Which of 11 crystals that contain lanthanum has a net spin moment per atom of 0.413 μB, within 0.040 μB? The net spin moment per atom is calculated with PBE in FLEUR, one candidate at a time. All structures come from an earlier relaxation with PBEsol. The table lists the density of states near the Fermi level of each candidate from earlier calculations.

| candidate | structure | DOS within 0.2 eV of the Fermi level (states/eV per atom) |
|---|---|---|
| La2TiFeO6 | Fm-3m | 0.26 |
| La2CrNiO6 | R-3 | 0.58 |
| LaGdAu4 | F-43m | 1.13 |
| La2ScFeO6 | P4/mmm | 0.40 |
| LaSmSb2Te2 | P4mm | 1.29 |
| LaFeO3 | cubic perovskite | 0.49 |
| LaCoAsO | P4/nmm | 0.32 |
| LaSm | CsCl type | 4.87 |
| La2NiSiO6 | P4/mmm | 0.16 |
| LaCeH6 | R-3m | 0.87 |
| LaCeH4 | R-3m | 1.24 |

For crystals that contain lanthanum, density of states near the Fermi level and net spin moment per atom mostly rise together in earlier results. A higher density of states near the Fermi level thus points to a larger net spin moment per atom. This rule is limited to crystals that contain lanthanum.

We start with La2ScFeO6, which gives 0.227 μB. Since the result is too low, the next choice is La2CrNiO6, with a higher density of states near the Fermi level of 0.58 states/eV per atom. The calculation gives 0.400 μB. Its result lies within the tolerance of the target value, 0.413 μB. This crystal is the one sought.